Task: find the pressure at which the density of Si3GeSnC3 (P3m1) reaches 4.736 g/cm³, within 0.010 g/cm³. Calculations with GFN1-xTB in tblite answer this. Calculations can be set up at 0, 1, 2, 3 and 4 GPa and at no other settings.

A first calculation at 0 GPa yields 4.570 g/cm³. The current value is too low, and pressure raises the density. The search therefore moves to 2 GPa. The result there is 4.737 g/cm³.

With this result inside the tolerance, the search ends. It took two runs. Exactly 4.736 g/cm³ corresponds to roughly 1.99 GPa, by interpolation between the runs.